Selection of a crystal by surface energy from films with (110) faces that contain ruthenium

Among 9 films with (110) faces that contain ruthenium, we search for one with a surface energy of 2.555 J/m², within 0.030 J/m². Candidates are calculated one at a time with PBE in VASP.

Each candidate's mean nearest-neighbour distance, as obtained in earlier calculations, is given in the table.

<table>
<tr><th>candidate</th><th>crystal structure</th><th>film</th><th>mean nearest-neighbour distance (Å)</th></tr>
<tr><td>TiRu(110)</td><td>CsCl type</td><td>8.7 Å</td><td>2.60</td></tr>
<tr><td>Al2CuRu(110)</td><td>Cmme</td><td>6.5 Å</td><td>2.52</td></tr>
<tr><td>Ni2RuSi6(110)</td><td>Immm</td><td>12.7 Å</td><td>2.33</td></tr>
<tr><td>NiPtRu2(110)</td><td>P4mm</td><td>7.6 Å</td><td>2.54</td></tr>
<tr><td>TaNbRu2(110)</td><td>P4/mmm</td><td>4.3 Å</td><td>2.62</td></tr>
<tr><td>AlGaCoRu(110)</td><td>P4mm</td><td>6.3 Å</td><td>2.49</td></tr>
<tr><td>TiTaCoRu(110)</td><td>P4mm</td><td>8.7 Å</td><td>2.56</td></tr>
<tr><td>AlRu(110)</td><td>CsCl type</td><td>8.5 Å</td><td>2.59</td></tr>
<tr><td>CoRu2Sn(110)</td><td>Heusler</td><td>8.8 Å</td><td>2.57</td></tr>
</table>

Earlier results for films with (110) faces that contain ruthenium show that those with a larger mean nearest-neighbour distance mostly have a higher surface energy, which guides the choice.

The search begins with Ni2RuSi6(110), at 1.108 J/m². This is too low, so a crystal with a larger mean nearest-neighbour distance is next: TiRu(110), at 2.60 Å. It gives 2.553 J/m². With the target of 2.555 J/m² met within tolerance, this crystal ends the search. In total, two runs were made.